Searching among crystals that contain scandium for a wanted effective hole mass

Calculations with revTPSS in VASP 6.6.1 are used to identify which of 11 crystals that contain scandium reaches an effective hole mass of 0.37 mₑ, within 0.05 mₑ, by taking the candidates one at a time.

Earlier calculations give the band gap of each candidate, and these values are listed in the table below.

```
candidate  structure  band gap (eV)
ScBN2           P3m1          2.017
ScAuO2      P6_3/mmc          1.891
ScAlN2         P-4m2          2.018
Sc3BePS4       P-43m          1.439
Sc4AlGaN6       Cmmm          0.359
ScAgO2      P6_3/mmc          2.174
Y2ScAlN4       P-42m          0.812
YSc4In3N8         Pm          0.986
LaScB2S6         R-3          2.088
KScZr2O6        Amm2          3.521
Sr2ScNbO6       I4/m          3.007
```

The choice of candidates is guided by what earlier results show for crystals that contain scandium, namely that those with a larger band gap mostly have a larger effective hole mass.

For the first candidate, ScAgO2, the effective hole mass is found to be 1.66 mₑ. Because the last value is too high, the next candidate should have a smaller band gap. Sc4AlGaN6, at 0.359 eV, is chosen and yields 0.34 mₑ. This is within the tolerance around the target of 0.37 mₑ, so the crystal sought has been found.